**Tuning the volume per atom of LaMnGe (P4/nmm) by strain along [001] under uniaxial stress**

At which strain along [001] under uniaxial stress does the volume per atom of LaMnGe (P4/nmm) reach 19.707 Å³, within 0.010 Å³? This was determined by LDA calculations in the unnamed code. The available settings are limited to -2, -1, 0, +1 and +2 %.

The value obtained at +1 %, the starting point, is 19.769 Å³. So far the value is too high. It is known that stretching a crystal usually gives it more volume. The search therefore continues with 0 %, and the result is 19.700 Å³.

The tolerance is satisfied with this run, which concludes the search after two runs. By interpolation between the calculated points, the value 19.707 Å³ corresponds to approximately +0.10 %.